## Finding the pressure that gives ZrTiO4 (P-4m2) a chosen lattice parameter a

For ZrTiO4 (P-4m2), the lattice parameter a should reach 3.475 Å, within 0.002 Å. The task is to find the pressure at which this happens. Each run is an rSCAN calculation in VASP. Runs are possible only at the following settings: 0, 2.5, 5 and 10 GPa.

A first run is made at 0 GPa. It gives 3.490 Å. So far the result is too high. Since pressure usually shortens the lattice parameters, the next setting should be 2.5 GPa. The run with 2.5 GPa gives 3.480 Å. The last step was in the right direction. More of the same change is needed. The run at 5 GPa gives 3.469 Å. The target of 3.475 Å cannot be met with the available settings. It lies between the results of the neighbours 2.5 GPa and 5 GPa. Both results are outside the tolerance. The nearest is 2.5 GPa, at 3.480 Å. The target would be reached at about 3.6 GPa on a straight line between them.